Finding a target minimum direct gap for LiF (rock salt) by varying the biaxial strain in the (001) plane

At which biaxial strain in the (001) plane does the minimum direct gap of LiF (rock salt) reach 8.98 eV, within 0.01 eV? We answer this with calculations using RPBE+D3 in VASP 6.6.1. Runs are available at -0.5, 0, +0.5 and +1 % and at no other settings.

We start at 0 % and get 9.04 eV. We are above the target, so we need a second point to see the trend. At -0.5 % we get 9.08 eV. That was the wrong direction. Turning around, we try +0.5 % and get 8.98 eV. That is within the tolerance, and no further runs are needed.